# Volume per atom of crystals of three elements: screening for a target value

Task: among 11 crystals of three elements, find one with a volume per atom of 31.032 Å³ ± 0.700 Å³. Candidates are calculated one by one with rev-vdW-DF2 in VASP. For every candidate the mean atomic mass is known beforehand. It is given below.

```
candidate        mean atomic mass (u)
TiMoTe4 (P-6m2)                   109
B8AsN7 (Fmm2)                      16
TaMoSe4 (P2/m)                     99
AlB2P3 (Cmcm)                      24
Mo2Te3S (P-3m1)                   101
Ga2BiBr (R3m)                     107
Sn2Se3S (Pc)                       84
LiGaO2 (P4mm)                      27
Sn2Te3S (P3m1)                    109
W2SeS3 (Pm)                        90
ZnBi2Te4 (R-3m)                   142
```

For crystals of three elements, a higher mean atomic mass has mostly been found together with a larger volume per atom in earlier results. The next candidate was selected on this basis.

1. W2SeS3 is calculated first: 18.676 Å³.
2. Below target, hence a candidate with a higher mean atomic mass: ZnBi2Te4 (mean atomic mass 142 u) gives 31.468 Å³.

With this result the search ends, since this crystal is the one being looked for.